At which biaxial strain in the (001) plane does Al9CuAg2 (P4/mmm) attain a volume per atom of 16.51 Å³, to within 0.02 Å³? This was determined from PET-OMat-S calculations performed with UPET. Calculations are available only at the following settings: 0, +0.8, +1.6 and +2.4 %.

The search started at 0 % with a result of 16.28 Å³. It is known that stretching a crystal usually gives it more volume. As the value so far was too low, the search moved to +0.8 %, where the result was 16.39 Å³. A linear estimate from the last two results places the target near +1.67 %. At the closest available setting, +1.6 %, we obtain 16.51 Å³. This agrees with the target of 16.51 Å³ within the tolerance, and the search ends after three runs.